The aim was to find the biaxial strain in the (001) plane at which the strain normal to the plane of GePb4C3 (P-4m2) reached 1.12 %, within 0.20 %. This was determined by calculations with r2SCAN in VASP 6.6.1. Calculations could be carried out only at -2, -1, +1 and +2 %.

At +2 %, the starting point, the result was -2.33 %. The value so far was too low. Since a crystal that is stretched in a plane usually gets thinner across it, the next run used -1 %, which gave 1.07 %. The target of 1.12 % was thereby met within the tolerance, and the search ended after two runs.